Ti3MoSi3Ge (Pmm2): setting the strain normal to the plane by biaxial strain in the (001) plane

Target: a strain normal to the plane of 2.662 % ± 0.300 % for Ti3MoSi3Ge (Pmm2), by adjusting the biaxial strain in the (001) plane. Calculations: PBEsol, VASP. The calculations can be run at -2.4, -1.2, +1.2 and +2.4 % and at no other settings.

We start at +1.2 % and obtain -1.174 %.

The current result is too low, and a crystal that is stretched in a plane usually gets thinner across it. The search therefore moves to -1.2 % and obtains 1.326 %.

A straight line through the two latest runs hits the target near -2.5 %, so the next run is at -2.4 %. It gives 2.853 %.

This matches the target of 2.662 % within tolerance. The search stops after three runs.